### Biaxial strain in the (001) plane and the density of ReMo2 (Fmmm)

For ReMo2 (Fmmm), the biaxial strain in the (001) plane is varied until the density reaches 13.18 g/cm³, within 0.03 g/cm³. Each value comes from PET-OMat-S in UPET. The calculations can be run at -2, -1, 0, +1 and +2 % and at no other settings.

We start at 0 % and obtain 13.46 g/cm³. The current result is too high, and stretching a crystal usually lowers its density. The search therefore moves to +1 % and obtains 13.33 g/cm³. A linear estimate from the last two points puts the target near +2.2 %. We run at +2 %, the closest setting, and get 13.19 g/cm³. This meets the target of 13.18 g/cm³ within tolerance, and the search ends after three runs in total.